**Which of the films with (100) faces has the wanted ionisation energy?**

The goal is an ionisation energy of 5.14 eV, within 0.10 eV. The candidates are 10 films with (100) faces. We calculate them one after the other with PBEsol, using VASP 6.6.1. Earlier calculations provide one more number per candidate, the mean nearest-neighbour distance. See the table.

| candidate | crystal structure | film | mean nearest-neighbour distance (Å) |
|---|---|---|---|
| In3Sb2As(100) | I-4m2 | 9.1 Å | 2.7251 |
| CdSeO4(100) | Pmn2_1 | 9.9 Å | 1.7602 |
| Ga2In3P5(100) | I-4m2 | 6.0 Å | 2.4436 |
| AlGa2SbAs2(100) | Imm2 | 8.3 Å | 2.4810 |
| Ga2In3SbAs4(100) | Imm2 | 4.2 Å | 2.5103 |
| Al2Ga3Sb4P(100) | Imm2 | 8.5 Å | 2.5589 |
| In3SbP2(100) | Imm2 | 8.6 Å | 2.5746 |
| GeO2(100) | rutile | 4.4 Å | 1.8219 |
| SrLaGaO4(100) | I4mm | 5.8 Å | 2.0761 |
| Al2GaP3(100) | I-4m2 | 3.9 Å | 2.2891 |

Among films with (100) faces, the ionisation energy is mostly lower where the mean nearest-neighbour distance is larger. This is known from earlier results. We choose candidates with it in mind.

Candidate 1 is GeO2(100). We get an ionisation energy of 8.61 eV. Too high. We move to a larger mean nearest-neighbour distance and choose In3SbP2(100), whose mean nearest-neighbour distance is 2.5746 Å. The result is 4.99 eV. A linear estimate from the last two results gives a mean nearest-neighbour distance of about 2.5434 Å. Among the crystals left, Al2Ga3Sb4P(100) is nearest, at 2.5589 Å. It gives 4.66 eV. The result for Al2Ga3Sb4P(100) moved away from the target. This goes against the rule of thumb. So the mean nearest-neighbour distance is not all that counts. We continue the search. To raise the result, a candidate with a smaller mean nearest-neighbour distance is selected: Ga2In3P5(100) (2.4436 Å), giving 5.15 eV. The search ends here, after four runs. This is the crystal we looked for.